# Crystals of space group P-3m1: screening by minimum direct gap

Calculations with LDA in Quantum ESPRESSO are used to identify, among 12 crystals of space group P-3m1, a crystal with a minimum direct gap of 2.252 eV, within 0.060 eV. Candidates are taken one at a time. Structural relaxation preceded these calculations and was performed with PBE+D3(BJ). The candidates and their known mean atomic mass are listed below.

\begin{tabular}{lr}
\hline
candidate & mean atomic mass (u) \\
\hline
W2SeS3 & 90.5 \\
HfSnS4 & 70.9 \\
ZrSn4S10 & 59.1 \\
Pd3P2S8 & 49.1 \\
HfSb2H2O6 & 47.3 \\
MoSeS & 69.0 \\
ZrTiO4 & 33.8 \\
HfSnSe4 & 102.2 \\
In2SeS & 85.2 \\
HfSnO4 & 60.2 \\
Hf2Se3S & 104.3 \\
Al2SeS & 41.2 \\
\hline
\end{tabular}

For crystals of space group P-3m1, a higher mean atomic mass has in earlier results usually been accompanied by a smaller minimum direct gap. The next candidate was selected accordingly.

For the first candidate, In2SeS, the minimum direct gap comes out as 0.331 eV. This result is too low, so a crystal with a lower mean atomic mass is taken next: ZrTiO4, with 33.8 u. It gives 2.366 eV. From the last two results, a linear estimate gives a mean atomic mass of roughly 36.7 u. The nearest remaining candidate, Al2SeS, has 41.2 u and gives 2.250 eV. As the result lies within the tolerance, the search ended with this crystal.